# Crystals of space group C2/m that contain tin: picking one by its minimum optical phonon frequency

Our task is to find, among 12 crystals of space group C2/m that contain tin, a crystal with a minimum optical phonon frequency of 37.09 cm⁻¹, within 3.00 cm⁻¹. Each candidate gets its own MACE-MPA-0 calculation in MACE. Here is the volume per atom for each candidate, taken from earlier calculations.

```json
[
  {"candidate": "Mg2HfSn2O8", "volume per atom (Å³)": 13.011},
  {"candidate": "Sn3Pb4Te7", "volume per atom (Å³)": 34.290},
  {"candidate": "HfSiSn2O8", "volume per atom (Å³)": 11.326},
  {"candidate": "Ba2SnPbO6", "volume per atom (Å³)": 15.521},
  {"candidate": "SiGeSn2O8", "volume per atom (Å³)": 10.645},
  {"candidate": "Mg4HfSnO8", "volume per atom (Å³)": 12.011},
  {"candidate": "SiGeSn2", "volume per atom (Å³)": 27.747},
  {"candidate": "TiSiSn2O8", "volume per atom (Å³)": 10.868},
  {"candidate": "Al2Ga2SnO8", "volume per atom (Å³)": 11.563},
  {"candidate": "Hf4SnO10", "volume per atom (Å³)": 10.950},
  {"candidate": "Sr2RuSnO6", "volume per atom (Å³)": 13.269},
  {"candidate": "ZrSiSn2O8", "volume per atom (Å³)": 11.493}
]
```

If we look at earlier results for crystals of space group C2/m that contain tin, a larger volume per atom mostly comes with a lower minimum optical phonon frequency. We choose the next candidate with that in mind.

First up is SiGeSn2O8. It comes out at 125.43 cm⁻¹. That lands too high. We choose SiGeSn2, which has a larger volume per atom of 27.747 Å³, and get 37.48 cm⁻¹. That is the one we want, so we stop the search after two runs.